# Finding the pressure that gives MgSnBi2O6 (Cm) a desired mean nearest-neighbour distance

Using the unnamed code with PBE, we looked for the pressure at which MgSnBi2O6 (Cm) attains a mean nearest-neighbour distance of 2.030 Å, accepting results within 0.001 Å. Runs are available at 0, 2.5, 5 and 7.5 GPa and at no other settings.

Beginning at 7.5 GPa, we find 2.021 Å. The value so far is too low. Since pressure usually brings the atoms closer together, the next run moved to 2.5 GPa, which gave 2.039 Å. Following a straight line through the two most recent runs, we expect the target around 5.0 GPa. At 5 GPa, the nearest available setting, we obtain 2.030 Å. This is within the tolerance of the target value, so the search ends here after three runs.